This search covers 12 crystals of three elements. The goal is a minimum optical phonon frequency of 49.6 cm⁻¹, within 3.0 cm⁻¹. Candidates are calculated one at a time with SevenNet-0 in SevenNet.

We start from known values. The table shows the bulk modulus of each candidate, taken from earlier calculations.

| candidate | bulk modulus (GPa) |
|---|---|
| Fe3Co2Pd (P-3m1) | 143.69 |
| CaPbS2 (R-3m) | 53.92 |
| MgFeGe (P-62m) | 85.90 |
| MgHgO2 (Pmn2_1) | 91.83 |
| SnCO4 (P2) | 70.36 |
| HfTi4N5 (Immm) | 286.02 |
| Si2PbN4 (I-42d) | 151.44 |
| TiSnS4 (Imma) | 36.26 |
| Al2NiPt (I4/mmm) | 159.59 |
| CuAg5Sn2 (Pm) | 77.93 |
| Nb4CN3 (P-3m1) | 284.68 |
| Ta3VC4 (Pm-3m) | 335.71 |

We know something about crystals of three elements from earlier results. Their bulk modulus and minimum optical phonon frequency mostly rise together. So a candidate with a higher bulk modulus likely has a higher minimum optical phonon frequency.

1. The first calculation is for Nb4CN3. It gives 75.5 cm⁻¹.
2. This is too high. So we pick a crystal with a lower bulk modulus: Al2NiPt, with 159.59 GPa. It gives 55.3 cm⁻¹.
3. The last two results give a linear estimate. The target should lie at a bulk modulus of about 124.29 GPa. Among those left, Fe3Co2Pd is closest at 143.69 GPa. It yields 70.4 cm⁻¹.
4. Against the rule of thumb, Fe3Co2Pd moved the result away from the target. So the bulk modulus does not explain everything. The search continues. We are above the target. Next is CuAg5Sn2, with a lower bulk modulus of 77.93 GPa. Its result is 51.5 cm⁻¹.

The result is close enough to the target. This crystal is the answer.